# Setting pressure so that Fe3Pt (Cu3Au type) has the wanted change in volume per atom

At which pressure does the change in volume per atom of Fe3Pt (Cu3Au type) reach −3.331 %, within 0.200 %? We answer this with MACE-MPA-0 calculations in MACE. Only the settings 3, 6, 9 and 12 GPa are available, so the search is limited to these values.

Run one is at 3 GPa. It gives −1.765 %. The value from the first run, made at the extreme setting, is too high. With only one direction left, we take 9 GPa next. The result is −4.856 %.

A linear estimate based on the last two runs gives 6.0 GPa. Next is 6 GPa, the closest available setting, with a result of −3.385 %. This meets the target of −3.331 % within the tolerance. The search is complete.